This search looks for the share of La replaced by Y that gives LaN (rock salt) a lattice parameter a of 5.16 Å, to within 0.02 Å. Each run is a PBEsol calculation in the unnamed code. The possible settings are 0, 25, 50, 75 and 100 %. Values between them were not calculated.

The search starts at 0 %. This gives 5.24 Å. A result that is too high at an extreme setting leaves settings on one side only. The search therefore continued with 25 %. This run gave 5.16 Å. The result lies within the tolerance. No further runs were needed.